At which biaxial strain in the (100) plane does WO3 (P2_1/c) have a band gap of 1.17 eV, within 0.02 eV? Calculations with PBEsol in GPAW provide the answer. Runs exist for -3, 0, +1.5 and +3 % and for no other settings, so the question has to be answered on this grid.

A first calculation at 0 % yields 1.46 eV. We are above the target, and with only one run the way forward is not clear. At -3 % the value is 1.59 eV. Since the last step took us the wrong way, we go to the other side, to +1.5 %, and obtain 1.30 eV. Drawing a straight line through the last two results, we expect the target near +3.5 %. We run the closest available setting, +3 %, and obtain 1.17 eV. With this value inside the tolerance, the search is complete after four runs.